# Finding the pressure at which Mg2Cd4Te3Se3 (P3m1) reaches a given mean nearest-neighbour distance

We seek the pressure at which Mg2Cd4Te3Se3 (P3m1) has a mean nearest-neighbour distance of 2.644 Å. A deviation of 0.005 Å is accepted. The mean nearest-neighbour distance is calculated with PBEsol, using VASP. Runs are possible at 0, 1.5, 3 and 6 GPa, and at no other setting.

We begin at 0 GPa. The result is 2.674 Å. The current value is too high. We recall that pressure usually brings the atoms closer together. This points to 1.5 GPa as the next setting, and the calculation gives 2.647 Å. The result is close enough to 2.644 Å. The search is complete after two runs.